### The share of Sc replaced by Li needed for a given Grüneisen parameter of ScPd (CsCl type)

For ScPd (CsCl type), the task is to find the share of Sc replaced by Li at which the Grüneisen parameter comes to 2.03, give or take 0.02. The runs were done with PBEsol in VASP 6.6.1. One thing to be aware of is that the setting cannot be varied freely. Runs are possible at 0, 25, 50, 75 and 100 % and at no other values.

A first run at 0 % gives 2.16. Starting at an extreme setting has a useful consequence here: the value was too high, so every remaining candidate lies on the same side. The next run used 25 % and returned 2.02.

This is close enough to the target of 2.03, and the search ends after two runs. To hit 2.03 exactly, interpolation between the runs suggests a setting near 23.2 %.